Question: which of 13 crystals that contain aluminium has a band gap of 1.276 eV, within 0.200 eV? The band gap is calculated with LDA in ABINIT 10.8.3, one candidate at a time. All structures had been relaxed with r2SCAN before these calculations. For all candidates the mean atomic mass is available in advance, as listed below.

| candidate | mean atomic mass (u) |
|---|---|
| Al2O3 (Cmcm) | 20.4 |
| Al2CS (P-4m2) | 24.5 |
| Al4PN3 (Pm) | 22.6 |
| TaCrAlC (P-3m1) | 68.0 |
| Al2InNi3 (P-3m1) | 57.5 |
| Al3InAs2P2 (Pmm2) | 50.9 |
| Al2SbAs (P-4m2) | 62.7 |
| Al2GaInP4 (Pm) | 45.3 |
| Al2BN3 (P6_3mc) | 17.8 |
| YSc2AlN4 (Pmm2) | 32.7 |
| AlIn4Sb5 (I-4m2) | 109.5 |
| AlGa3As3P (Cm) | 61.5 |
| Al3GaP4 (Cm) | 34.3 |

The selection uses a trend seen in earlier results for crystals that contain aluminium: a higher mean atomic mass mostly comes with a smaller band gap. The first candidate is AlGa3As3P. Its band gap comes out as 0.771 eV. Below target, so the next choice is Al3InAs2P2, with a lower mean atomic mass of 50.9 u. It yields 1.061 eV. The straight line through the two latest results reaches the target near a mean atomic mass of 43.0 u. The nearest candidate left is Al2GaInP4, at 45.3 u, which gives 1.365 eV. This meets the target within the tolerance, and the search among the crystals ends here.